Search among crystals with the half-Heusler structure for a target maximum zone-centre phonon frequency without LO shift

Among 13 crystals with the half-Heusler structure, one with a maximum zone-centre phonon frequency without LO shift of 162.79 cm⁻¹ (tolerance 6.00 cm⁻¹) is sought. Candidates are calculated one by one using LDA in GPAW.

The candidates and their mean nearest-neighbour distances, as obtained in earlier calculations, are listed here.

```
candidate  mean nearest-neighbour distance (Å)
HfPtSi                                    2.60
CsKO                                      2.85
LiAlSn                                    2.73
TiCoP                                     2.32
SrClF                                     2.75
ZrPtGe                                    2.63
YGaPb                                     2.92
LiMgBi                                    2.89
CaClF                                     2.61
LiZnAs                                    2.51
BaClF                                     2.91
LuZnSn                                    2.74
TiPdGe                                    2.53
```

Guiding rule, from earlier results for crystals with the half-Heusler structure: the mean nearest-neighbour distance and the maximum zone-centre phonon frequency without LO shift mostly move in opposite directions, so a larger mean nearest-neighbour distance points to a lower maximum zone-centre phonon frequency without LO shift.

First candidate: LiZnAs. Calculated maximum zone-centre phonon frequency without LO shift: 342.06 cm⁻¹.

Too high. Moving to a larger mean nearest-neighbour distance, BaClF (2.91 Å) is calculated and yields 218.57 cm⁻¹.

Since the result is above target, YGaPb is chosen for its larger mean nearest-neighbour distance of 2.92 Å. It gives 165.58 cm⁻¹.

The value agrees with 162.79 cm⁻¹ within tolerance, which identifies this crystal as the one being searched for.